Which of 11 crystals of space group P4/mmm has a shear modulus of 17.3 GPa, within 2.0 GPa? The shear modulus is calculated with MACE-MPA-0 in MACE, one candidate at a time. The table below lists the mean nearest-neighbour distance for each candidate, taken from earlier calculations.

| candidate | mean nearest-neighbour distance (Å) |
|---|---|
| ZrHgSeO2 | 2.3662 |
| Ba4ZrHf2TiO12 | 2.2336 |
| HfTaPb2O6 | 2.2208 |
| La2VAlO6 | 2.0694 |
| VFe3N | 2.0464 |
| CaCuO2 | 2.0847 |
| La2ScInO6 | 2.2148 |
| Na2ClF | 2.6641 |
| Ba2HfTiO6 | 2.1967 |
| Co6PtRuC2 | 2.0267 |
| CsKNb2O6 | 2.2267 |

We can be guided by a trend seen before in crystals of space group P4/mmm: those with a larger mean nearest-neighbour distance mostly have a lower shear modulus.

For the first candidate, La2ScInO6, we obtain a shear modulus of 74.9 GPa.

The result is above the target. The next candidate should have a larger mean nearest-neighbour distance, so we take Na2ClF (2.6641 Å) and obtain 17.1 GPa.

That matches the target of 17.3 GPa, and the search is complete.